Using MACE-MPA-0 in MACE, we search for the biaxial strain in the (100) plane at which the volume per atom of SiGeO4 (P-42_1m) comes to 8.751 Å³, allowing a deviation of 0.010 Å³. The calculations cover only the settings -1.6, -0.8, 0, +0.8 and +1.6 %.

The search opens with a run at 0 %. It yields 8.864 Å³. So far the value is too high. Given that stretching a crystal usually gives it more volume, the search turns to -1.6 %, where the calculation yields 8.715 Å³.

The target lies between the results at -1.6 % and at 0 %, so we run next at -0.8 %, between the two. It gives 8.790 Å³. Between the neighbouring settings -1.6 % and -0.8 % the result passes the target of 8.751 Å³, but neither of them lands within the tolerance. The nearest result belongs to -1.6 % and equals 8.715 Å³. A straight line through both results meets the target at roughly -1.22 %.